Objective: find the biaxial strain in the (100) plane at which the band gap of ScTaO4 (P2/c) reaches 4.070 eV, within 0.007 eV. Method: PBEsol calculations in Quantum ESPRESSO. Only the settings -0.8, 0, +0.8 and +1.6 % can be run.

Run 1 at 0 %: 4.115 eV. Since the result exceeds the target and a single point gives no direction, a probe at -0.8 % follows. It returns 4.153 eV. The last two runs, joined by a straight line, give an estimate of about +0.95 %. The next run is at +0.8 %, the nearest setting available, and gives 4.073 eV. This satisfies the tolerance, so no further runs are needed. Total: three runs.